In this exercise, the minimum direct gap of 10 crystals of space group C2/c is calculated candidate by candidate with r2SCAN in VASP, until one is found at 5.8 eV within 0.1 eV. All structures entered the calculations in the form obtained from an earlier relaxation with PBE.

Each candidate's mean atomic mass is known already, and the table below lists it.

| candidate | mean atomic mass (u) |
|---|---|
| AlTlH4 | 39.2 |
| RbFeTe2 | 99.1 |
| CsBiO2 | 93.5 |
| GaAuO3 | 62.9 |
| ScAuO3 | 58.0 |
| AuSbS2 | 95.7 |
| Li2CO3 | 12.3 |
| GeO2 | 34.9 |
| InAuO3 | 72.0 |
| AlAuO3 | 54.4 |

Since earlier results for crystals of space group C2/c show that a higher mean atomic mass mostly accompanies a smaller minimum direct gap, we let the mean atomic mass guide the choice.

We begin with GaAuO3, for which the calculation gives 1.9 eV.

As the result is too low, we proceed to Li2CO3, whose mean atomic mass of 12.3 u is lower. The calculation gives 5.9 eV.

The result matches the target of 5.8 eV within the tolerance, so this is the crystal we were looking for.